Picking one of the films that contain selenium by its electron affinity

Question: which of these 10 films that contain selenium reaches an electron affinity of 3.4 eV, within 0.1 eV? We answer it with HSE06@PBE in GPAW 26.7.0, one candidate per run. The crystal structures were relaxed beforehand with another method, PBEsol. We already know the band gap of every candidate from earlier calculations:

```
candidate          crystal structure                    film  band gap (eV)
BaSe(001)                  rock salt                   9.8 Å          2.773
Ge4Te2SeS(010)                    Cm                  10.0 Å          0.995
CdSe(110)                zinc blende                  17.2 Å          1.772
YHSe(11-20)                    P-6m2                   5.7 Å          2.028
Si5Se2O8(0001)                     –  9 Å, Se at the surface          3.564
ZnCd2Te2Se(11-20)               P3m1                   8.8 Å          2.158
ZnCd3Se4(11-20)                 P3m1                   4.2 Å          3.117
Pb6SeS5(010)                    C2/m                  12.6 Å          1.445
AlInAg2Se4(100)                  I-4                  12.0 Å          1.295
Te8Se(100)                        C2                  11.1 Å          0.990
```

For films that contain selenium, earlier results show that a larger band gap mostly goes with a smaller electron affinity. We use this to pick the next candidate.

We start with Ge4Te2SeS(010). Its electron affinity comes out as 3.9 eV. The result is too high, so we go to a larger band gap. The next candidate is CdSe(110) (band gap 1.772 eV). We get 4.4 eV. Against the rule of thumb, CdSe(110) moves us away from the target. The band gap is clearly not all that counts. The search continues. We need a lower result, so we take ZnCd3Se4(11-20), with a larger band gap of 3.117 eV. The calculation gives 3.4 eV. So this crystal is the one we wanted. We stop.